Finding the biaxial strain in the (0001) plane at which Ba2TaBiO6 (R-3) reaches a target volume per atom

At which biaxial strain in the (0001) plane does the volume per atom of Ba2TaBiO6 (R-3) reach 15.790 Å³, within 0.030 Å³? Calculations with revTPSS in VASP 6.6.1 answer this. Calculations can be done at -2, -1, 0, +1 and +2 % and at no other setting.

At 0 %, the first run gives 15.937 Å³.

It is known that stretching a crystal usually gives it more volume. With the current value too high, the search continues at -1 %, which yields 15.791 Å³.

This agrees with 15.790 Å³ to within the tolerance, and the search is complete.